### Which of the films with (11-20) faces that contain oxygen has the electron affinity I need

I looked for a crystal among 10 films with (11-20) faces that contain oxygen with an electron affinity of 4.705 eV, give or take 0.100 eV. Each candidate was calculated in turn with LDA in Quantum ESPRESSO. I used structures that had already been relaxed with PBEsol.

For each candidate, the band gap from earlier calculations is as follows.

```
candidate	crystal structure	film	band gap (eV)
LaYO3(11-20)	P3m1	7.6 Å	2.912
Rb3Sr3Se2C3O7F3(11-20)	–	8 Å, Se at the surface	2.568
RbSrCO3F(11-20)	–	8 Å, O at the surface	3.502
ScInO3(11-20)	R3c	10.8 Å	2.049
ScAlMgO4(11-20)	R3m	8.1 Å	3.643
InGaZnO4(11-20)	R3m	8.3 Å	1.371
HfTeO(11-20)	P3m1	8.8 Å	1.030
NaYSO(11-20)	P3m1	8.5 Å	2.709
Al2O3(11-20)	R-3c	7.2 Å	3.188
Rb3Sr3C3S2O7F3(11-20)	–	8 Å, S at the surface	2.915
```

In earlier results for films with (11-20) faces that contain oxygen, the electron affinity is mostly smaller when the band gap is larger. This trend guides the choice.

The search starts at LaYO3(11-20), whose electron affinity is 1.606 eV. To bring the value up I chose HfTeO(11-20), with a smaller band gap (1.030 eV). It gives 4.712 eV. The result for HfTeO(11-20) is 4.712 eV, close enough to 4.705 eV. Done after two runs.